**Which of the crystals that contain aluminium has the required density**

We searched 10 crystals that contain aluminium for a density of 4.09 g/cm³ (tolerance 0.10 g/cm³), calculating one candidate after another with PBE in VASP.

The table lists the known mean atomic mass of every candidate.

```
candidate	structure	mean atomic mass (u)
Ti8Al4CN3	P2/m	34.06
Al2GaF9	P4/mmm	24.56
Al4Cu	I4/mmm	34.29
Al3FeCo4	Im-3m	46.57
Al3In3Sb4AsP	Cm	84.86
AlWCN	P3m1	59.21
Al4InCuS8	R3m	38.77
AlGa2InAs2N2	Pm	57.39
VAlFe2	Heusler	47.40
Al5In2As6P	Cm	60.36
```

Among earlier results for crystals that contain aluminium, those with a higher mean atomic mass mostly have a higher density, which guides the choice here.

The first candidate is Al3In3Sb4AsP, with a density of 4.66 g/cm³. That is too high, so next is a crystal with a lower mean atomic mass: Al5In2As6P, at 60.36 u. It gives 4.06 g/cm³. This meets the target of 4.09 g/cm³, so it is the crystal in question.